Problem: at which strain along [1-100] under uniaxial stress does the volume per atom of InSb (wurtzite) reach 33.58 Å³, within 0.02 Å³? I answer this with LDA calculations in SIESTA. The settings available to me are -1.5, -0.75, 0, +0.75 and +1.5 %, and nothing in between.

My first calculation is at 0 %, and the result is 33.79 Å³. With the value too high, I use the fact that stretching a crystal usually gives it more volume and pick -1.5 % next. This gives 33.58 Å³. I am now within the tolerance of the target and stop after two runs.